You wanted to know what biaxial strain in the (0001) plane brings the in-plane stress of WSnSeS3 (P3m1) to 1.618 GPa, give or take 0.300 GPa. I ran PBE+D3(BJ) calculations in the unnamed plane-wave code to find out. The calculations can only be run at -2, -1, +1 and +2 %.

I started at −2 %, which gave −2.708 GPa.

So far the value had come out too low. As more stretching needs more tensile stress, the sensible next step was +1 %, and that run gave 1.577 GPa.

That falls within the tolerance, so no further runs were needed.